**Finding a crystal with a chosen band gap among crystals that contain cadmium**

This search covers 10 crystals that contain cadmium. The goal is a band gap of 3.5 eV, within 0.1 eV. Candidates are calculated one at a time with rVV10 in Quantum ESPRESSO 7.5.

The mean atomic mass is already known for each candidate. The table lists it.

| candidate | structure | mean atomic mass (u) |
|---|---|---|
| MgCd3Sn2O6 | P4mm | 57.9 |
| Li2CdGe | Heusler | 49.7 |
| CdPbS2 | P-6m2 | 95.9 |
| Cd3SnTe2Se2 | Pm | 108.6 |
| CaCdPF | P4/nmm | 50.6 |
| CdSe | zinc blende | 95.7 |
| CdO | P4/nmm | 64.2 |
| Cd2AsPSe6 | R3 | 80.5 |
| MgCdO2 | P4/mmm | 42.2 |
| CdH6C2 | P2_1/c | 15.8 |

We know something about crystals that contain cadmium from earlier results. When their mean atomic mass rises, their band gap mostly falls. So a candidate with a higher mean atomic mass likely has a smaller band gap.

First comes Cd3SnTe2Se2. The calculated band gap is 0.0 eV. The last result is too low. We therefore try CdH6C2, whose mean atomic mass of 15.8 u is lower. This gives 3.5 eV. The result is close enough to the target. This crystal is the answer.